**Search among crystals of three elements for a crystal with the wanted transverse speed of sound**

Which of these 11 crystals of three elements comes to a transverse speed of sound of 3.88 km/s within 0.20 km/s? Candidates are taken one at a time, with r2SCAN+rVV10 calculations in the unnamed code.

The mean nearest-neighbour distance of each candidate is known from earlier calculations:

<table>
<tr><th>candidate</th><th>mean nearest-neighbour distance (Å)</th></tr>
<tr><td>ZrZnF6 (Fm-3m)</td><td>2.008</td></tr>
<tr><td>Ti2CN (P4/mmm)</td><td>2.134</td></tr>
<tr><td>WMo2O9 (Cmmm)</td><td>1.895</td></tr>
<tr><td>BaPbO2 (R-3m)</td><td>2.296</td></tr>
<tr><td>ZnBe3O4 (I-42m)</td><td>1.690</td></tr>
<tr><td>WPbSe4 (I4_1/a)</td><td>2.445</td></tr>
<tr><td>GaCuSe2 (P-4m2)</td><td>2.396</td></tr>
<tr><td>SnPb3Te4 (Pm-3m)</td><td>3.227</td></tr>
<tr><td>Al3As2P (P3m1)</td><td>2.409</td></tr>
<tr><td>In3As2P (P3m1)</td><td>2.590</td></tr>
<tr><td>Y2Si2O7 (P2_1/c)</td><td>1.738</td></tr>
</table>

As a guide: in earlier results for crystals of three elements, a larger mean nearest-neighbour distance usually came with a lower transverse speed of sound. The calculation for ZnBe3O4, the first candidate, gives 5.27 km/s. That is too high, so a crystal with a larger mean nearest-neighbour distance is next: Ti2CN, whose mean nearest-neighbour distance is 2.134 Å. It gives 6.42 km/s. Against expectation, Ti2CN lands further from the target. Mean nearest-neighbour distance is evidently not the only factor, and the search continues. As the result is above the target, the next candidate should have a larger mean nearest-neighbour distance. In3As2P, at 2.590 Å, comes out at 2.38 km/s. By a linear estimate the target sits at a mean nearest-neighbour distance of about 2.421 Å, so the next candidate is Al3As2P, with 2.409 Å, the nearest of those left. Result: 3.76 km/s. This crystal meets the target of 3.88 km/s, so no further candidates need checking.